**Search over share of Pd replaced by Pt for a target volume per atom of PdTe2 (CdI2 type)**

The task is to find the share of Pd replaced by Pt at which the volume per atom of PdTe2 (CdI2 type) reaches 23.660 Å³, within 0.020 Å³. This is determined by calculations with LDA in Quantum ESPRESSO 7.5. Settings other than 0, 33.3, 66.7 and 100 % cannot be run.

The search starts at 0 %, with a result of 23.531 Å³.

The first run used a setting at one end of the range, and its result was too low. Only settings on one side of it remain, so 33.3 % is run next. It gives 23.659 Å³.

Result: 33.3 %, with 23.659 Å³. The target of 23.660 Å³ is met after two runs.